We run VASP 6.6.1 with r2SCAN at several values of the pressure until the lattice parameter c of TaSbO5 (I4mm) lies within 0.02 Å of 9.12 Å. We restrict the calculations to the settings 0, 2, 4 and 8 GPa, since the setup admits no others.

We begin with a run at 0 GPa. It gives 9.23 Å.

So far the value is too high. We know that pressure usually shortens the lattice parameters. The next run therefore uses 2 GPa and returns 9.12 Å.

The value falls within the tolerance. We stop the search.